# Selection of crystals that contain mercury by effective hole mass

Among 9 crystals that contain mercury, one is sought whose effective hole mass lies within 0.01 mₑ of 0.08 mₑ. Candidates are calculated one after the other, using PBE in VASP. The geometries used here come from an earlier relaxation with PBEsol. The table lists the minimum direct gap of each candidate, taken from earlier calculations.

```
candidate   structure  minimum direct gap (eV)
ZnCd3HgTe5         Cm                     0.48
HgPb2S3          P3m1                     0.50
Zn2CdHgS4        P3m1                     0.80
Zn2CdHgTe4         Cm                     0.50
ZnCdHgTe3        Imm2                     0.32
CdHgSn2Te4         Cm                     0.64
Mg3HgTe3S        Pmm2                     1.16
Mg2HgS3          P3m1                     0.74
Zn2HgS3          P3m1                     0.44
```

Among crystals that contain mercury, those with a larger minimum direct gap mostly have a larger effective hole mass. The search uses this as a guide.

The search starts with Zn2HgS3. The result is 0.33 mₑ.

This is too high. A crystal with a smaller minimum direct gap is next: ZnCdHgTe3, with 0.32 eV. It gives 0.08 mₑ.

This crystal is the match. The search took two runs.